### Computational screening of single layers by effective hole mass

Among 10 single layers, we search for one with an effective hole mass of 0.491 mₑ within 0.040 mₑ. Candidates are computed one by one using r2SCAN in VASP 6.6.1. Earlier calculations give the minimum direct gap of each candidate, as listed below.

```
candidate    minimum direct gap (eV)
ScBiSb2S6                        1.8
PH6CF                            5.2
CaH2O2                           4.5
BiSb3Te3Se3                      1.1
SbI3                             2.6
Sb2AsPS8                         1.4
ScBiSb2Te6                       1.3
InI3                             2.3
Mg2Br3Cl                         4.3
ScBiSb2Se6                       1.6
```

Within single layers, previous results link a larger minimum direct gap mostly to a larger effective hole mass. The next candidate is chosen with this in mind.

We begin with ScBiSb2Te6, obtaining 0.784 mₑ.

Since the value is too high, BiSb3Te3Se3 is tried next, having a smaller minimum direct gap of 1.1 eV. It yields 0.503 mₑ.

This identifies the crystal sought, which concludes the search.